Among 13 crystals that contain tantalum, we look for one with a maximum zone-centre phonon frequency without LO shift within 30 cm⁻¹ of 834 cm⁻¹. Calculations with LDA in GPAW are run for one candidate at a time. The mean atomic mass of every candidate is already known and is listed below.

| candidate | structure | mean atomic mass (u) |
|---|---|---|
| TaSi | Cmmm | 104.5 |
| TaSiC2 | P6_3mc | 58.3 |
| TaB2 | P6/mmm | 67.5 |
| Ta3Nb | P4/mmm | 158.9 |
| TiTaSi2 | Pmmm | 71.2 |
| TaFeSb | half-Heusler | 119.5 |
| TaPt | Pmma | 188.0 |
| TaRuSb | half-Heusler | 134.6 |
| HfTaC2 | P-3m1 | 95.9 |
| Ta4Ge3C | P-43m | 119.2 |
| TaGaCu2 | Heusler | 94.4 |
| TiTaCN | P4/mmm | 63.7 |
| Ca2ScTaO6 | P4/mmm | 40.2 |

In crystals that contain tantalum, as earlier results show, the maximum zone-centre phonon frequency without LO shift is mostly lower where the mean atomic mass is higher. This points to which candidate to take.

The first candidate is Ta3Nb, with a maximum zone-centre phonon frequency without LO shift of 197 cm⁻¹.

This is too low, so the next candidate should have a lower mean atomic mass: TaSiC2, with 58.3 u. It gives 724 cm⁻¹.

Too low. A lower mean atomic mass should help, so the next candidate is Ca2ScTaO6, with a mean atomic mass of 40.2 u. It gives 849 cm⁻¹.

The search is therefore complete after three runs, and this crystal is the answer.